## The density of Al3Ga3Sb4As2 (Cm) and the biaxial strain in the (100) plane needed to reach a given value

We now ask at which biaxial strain in the (100) plane the density of Al3Ga3Sb4As2 (Cm) reaches 4.91 g/cm³, to within 0.01 g/cm³, and we answer this with calculations using PBEsol in GPAW 26.7.0. In answering this, we are restricted to the settings at which a run can be made, namely -2.4, -1.6, -0.8 and 0 %.

The search opens with a run at -0.8 %, which gives 4.85 g/cm³.

We know that stretching a crystal usually lowers its density. With the current value too low, this points us toward -1.6 %, and the run there gives 4.91 g/cm³.

This meets the target of 4.91 g/cm³ within the tolerance, which brings the search to an end.